For MgTe (wurtzite), we look for the share of Te replaced by Se at which the lattice parameter c comes to 6.71 Å within 0.03 Å. All runs use LDA and are done in Quantum ESPRESSO 7.5. Runs can be done at 0, 25, 50, 75 and 100 %, but not at any setting in between or beyond.

Our starting point is 0 %, which gives 7.34 Å. The value from the first run, taken at one end of the settings, is too high. Settings on one side are all that is left to try. Next comes 50 %, giving 7.02 Å. From a straight line through the two latest results, the target should be reached at about 98 %. Running at 100 %, the nearest option, gives 6.71 Å. That falls close enough to 6.71 Å, and the search is done.